Which of the crystals of four elements has the wanted effective electron mass

This search looks among 10 crystals of four elements for one with an effective electron mass of 0.33 mₑ, within 0.01 mₑ. Candidates are calculated one by one with PBEsol+D3 in SIESTA 5.4.2. All structures come from an earlier relaxation with PBEsol.

Earlier calculations give the minimum direct gap of each candidate. The table lists these values.

| candidate | minimum direct gap (eV) |
|---|---|
| Cs2Sn2Br3Cl3 (P-4m2) | 0.365 |
| Cs2Ge2Br3Cl3 (P-4m2) | 0.413 |
| Cs2Sr2Br3Cl3 (P-4m2) | 4.749 |
| MgZnSiO4 (I2_12_12_1) | 3.547 |
| MgZn2Cd3Te6 (P3m1) | 0.999 |
| B3SbAsP (Imm2) | 0.510 |
| Si2GeSnO8 (Cmm2) | 2.188 |
| SiGe2SnO8 (Immm) | 1.707 |
| Al2GaP2N (Cm) | 0.362 |
| CsRbPb2I6 (Pmn2_1) | 2.424 |

Earlier results for crystals of four elements show a trend. Those with a larger minimum direct gap mostly have a larger effective electron mass. We use this to guide the choice.

We start with Cs2Sr2Br3Cl3, which gives 0.37 mₑ.

The result is above the target. The next choice is MgZnSiO4, with a smaller minimum direct gap of 3.547 eV. It gives 0.37 mₑ.

This is too high, so the next candidate has a smaller minimum direct gap: CsRbPb2I6, with 2.424 eV. It gives 0.49 mₑ.

The result for CsRbPb2I6 moved away from the target, against the rule of thumb. So the minimum direct gap is not all that counts. The search goes on. Since the value is too high, we move to a smaller minimum direct gap. The candidate is B3SbAsP (0.510 eV), which gives 0.33 mₑ.

The value fits the target within the tolerance. The search ends after four runs.